Looking for a volume per atom of 16.34 Å³ within 0.30 Å³ among 10 crystals that contain manganese, calculating one candidate at a time with PBE+U in VASP.

Known mean atomic mass values for the candidates:

| candidate | structure | mean atomic mass (u) |
|---|---|---|
| Cs2NaMnF6 | C2/m | 45.77 |
| Ba3MnSb2O9 | C2/c | 56.96 |
| VMn5O8 | C2/m | 32.40 |
| MnCrIn2O6 | P2_1/c | 43.26 |
| MgMnC2O6 | R-3 | 19.93 |
| Eu2Mn2CoSi5 | Ibam | 61.32 |
| TiMn3B2O8 | Pmc2_1 | 25.88 |
| RbMnCuF6 | P-1 | 35.33 |
| BaMn3Cr4O12 | Im-3 | 35.11 |
| Cs3Mn2F9 | P6_3/mmc | 48.54 |

Earlier results for crystals that contain manganese show that those with a higher mean atomic mass mostly have a larger volume per atom, which helps pick the next candidate. First candidate: Cs2NaMnF6, with a volume per atom of 18.28 Å³. Too high, so we chose RbMnCuF6, with a lower mean atomic mass of 35.33 u. It gives 16.21 Å³. So this crystal is the one the search was after. Done after two runs.